A target minimum optical phonon frequency of 219.16 cm⁻¹, with a tolerance of 1.00 cm⁻¹, is set for VFeSb (half-Heusler). The required biaxial strain in the (001) plane is located by calculations with PBEsol in Quantum ESPRESSO. Runs are possible only at the following settings: -2.4, -1.6, -0.8 and 0 %.

The first run, at -1.6 %, gives 209.62 cm⁻¹. A second run at -2.4 % is needed, because the first value is too low and one run gives no direction. It yields 203.30 cm⁻¹. As the result moved away from the target, the next run is placed on the other side, at 0 %, where 222.17 cm⁻¹ is obtained. The target is enclosed by the runs at -1.6 % and 0 %, so -0.8 % is calculated next and gives 215.84 cm⁻¹. Neither -0.8 % nor 0 % gives a result within the tolerance, although the target of 219.16 cm⁻¹ lies between them and no setting exists between the two. The best of them is 0 %, at 222.17 cm⁻¹. A straight line between their results meets 219.16 cm⁻¹ at about -0.38 %.

The runs described above are collected in the following table in chronological order.

| strain (%) | min. optical phonon at Γ (cm⁻¹) |
|---|---|
| -1.6 | 209.62 |
| -2.4 | 203.30 |
| 0 | 222.17 |
| -0.8 | 215.84 |